For Si2GeSn (P3m1), the share of Si replaced by Ga required for a lattice parameter c of 6.9090 Å within 0.0080 Å is located by successive PBE runs in the unnamed code. Calculations are available only at the following settings: 0, 5.56, 12.5 and 25 %.

An initial run at 5.56 % gives 6.8611 Å. This is below the target. A second run at 25 % establishes the direction and gives 6.9755 Å. A straight line through the last two runs reaches the target at about 13.7 %. The nearest available setting, 12.5 %, gives 6.9048 Å. This agrees with the target within the tolerance. The search ends after three runs.

The table below lists every run in the sequence in which it was carried out.

```
share replaced (%)   c (Å)
5.56                6.8611
25                  6.9755
12.5                6.9048
```